Finding the biaxial strain in the (0001) plane that gives Li2TaOsO6 (R3) a chosen maximum atomic spin moment

For Li2TaOsO6 (R3), we look for the biaxial strain in the (0001) plane that gives a maximum atomic spin moment of 1.626 μB within 0.005 μB. The maximum atomic spin moment is calculated with PBE, using ABINIT. The available settings are -2.4, -1.2, 0, +1.2 and +2.4 %. Values between them cannot be run.

The first run, at 0 %, gives 1.696 μB. This is too high. One run does not show which direction to go, so a second run is made at -2.4 %. It gives 1.734 μB. Since the result moved the wrong way, we change direction and run at +1.2 %. The result is 1.669 μB. A straight line through the last two runs reaches the target at about +3.6 %. The nearest available setting is +2.4 %, and it gives 1.629 μB. No further runs are needed, because this value is within the tolerance. In total, the search took four runs.